The aim is a density of 4.848 g/cm³ for In6AsP5 (C222), within 0.009 g/cm³. The biaxial strain in the (001) plane required is searched for with PBEsol in VASP 6.6.1. Calculations are available for -2.4, -1.2, 0, +1.2 and +2.4 % only.

At 0 %, the first run yields 4.919 g/cm³. So far the value is too high. +1.2 % is tried next, since stretching a crystal usually lowers its density. It gives 4.868 g/cm³. The change was in the right direction but too small. A run further on, at +2.4 %, gives 4.822 g/cm³. No available setting gives a value within the tolerance. The target of 4.848 g/cm³ lies between the results for +1.2 % and +2.4 %, which are neighbours. Of these, +1.2 % is closer, at 4.868 g/cm³, and a linear estimate places the target at about +1.7 %.